Here there are 11 crystals that contain ruthenium, and the goal is the one whose Debye temperature comes to 346.7 K, within 6.0 K. Each candidate is calculated separately with MACE-MPA-0, using MACE.

To start with, this is the volume per atom of each candidate from earlier calculations:

| candidate | structure | volume per atom (Å³) |
|---|---|---|
| Hf3Ru3BiAs2 | P3 | 17.59 |
| CuRu3 | P-6m2 | 13.55 |
| Ir3RuSi3Ge | R3 | 13.45 |
| Ti3TaNbRu5 | Pm | 15.09 |
| NiPtRu2 | Pmmm | 13.69 |
| Ti3CoRuMo | P4mm | 14.55 |
| NbCoRuMo | Pmmm | 14.57 |
| NiPtRu2 | P4mm | 13.70 |
| CoRu2Si6 | Immm | 14.17 |
| Nb2AgRu | P4/mmm | 17.03 |
| TiAl2Ru3 | P4/mmm | 13.92 |

We lean on earlier results for crystals that contain ruthenium here, which show that those with a larger volume per atom mostly have a lower Debye temperature.

The first calculation is for CuRu3, and the result is 461.6 K.

The value lies above the target. A crystal with a larger volume per atom should help, so Ti3TaNbRu5 (15.09 Å³) is next, giving 314.8 K.

The linear estimate from the last two results is a volume per atom of about 14.76 Å³. Of those left, NbCoRuMo is nearest, with 14.57 Å³, and it comes out at 346.1 K.

That matches the target of 346.7 K, so this is the crystal the search was after.